We search 14 crystals that contain carbon for an effective hole mass of 0.43 mₑ, within 0.08 mₑ, with one PBE calculation in Quantum ESPRESSO per candidate.

The table lists the minimum direct gap of each candidate from previous calculations.

```
candidate,minimum direct gap (eV)
GeSiC2 (P3m1),3.08
Si7GeC8 (R3m),3.01
SiGeC14 (Imm2),1.55
LiAlC (P6_3/mmc),1.82
CaCN2 (R-3m),4.37
CaCO3 (R-3c),5.14
Si2SnC3 (P3m1),1.60
Si4SnC5 (Cm),1.37
SiC (Imm2),1.14
BPC2 (P222_1),0.79
LiGaC (P6_3/mmc),1.49
LiC (Immm),3.56
Si3Pb2C5 (C2),2.02
BaCO3 (Pnma),4.37
```

Among crystals that contain carbon, a larger minimum direct gap has mostly gone with a larger effective hole mass in earlier results. The choice is guided by this.

The first candidate, BPC2, gives 0.30 mₑ.

Since the result is too low, we turn to a larger minimum direct gap and take Si4SnC5 (1.37 eV). It gives 0.63 mₑ.

The straight line through the last two results reaches the target near a minimum direct gap of 1.02 eV. The nearest candidate left is SiC (1.14 eV), with 0.41 mₑ.

This is the crystal sought, and the search ends.